At which biaxial strain in the (100) plane does the strain normal to the plane of Cu2SnS3 (Cc) come to 1.2 %? The tolerance is 0.1 %. Runs are done with PBEsol in VASP. Calculations can be done for -1.6, -0.8, +0.8 and +1.6 % and for no other settings.

The first run is at +0.8 %. It gives -0.6 %.

The value so far is too low. It is known that a crystal that is stretched in a plane usually gets thinner across it. So the next setting is -0.8 %. It gives 0.6 %.

By a straight line through the last two results, the target lies near -1.60 %. -1.6 % is the closest setting available. It yields 1.3 %.

This lies within the tolerance. The search ends.